### Which biaxial strain in the (111) plane gives AlRu (CsCl type) the wanted volume per atom

The question is at which biaxial strain in the (111) plane the volume per atom of AlRu (CsCl type) reaches 13.364 Å³, within 0.030 Å³. I answered it with PBEsol calculations in the unnamed plane-wave code. We can only run the calculations at -1, 0, +1 and +2 %.

The first run, at −1 %, gives 12.999 Å³.

The value so far is too low. Since stretching a crystal usually gives it more volume, the next run was +1 %, which gave 13.357 Å³. That is within the tolerance of the target, so the search ends here.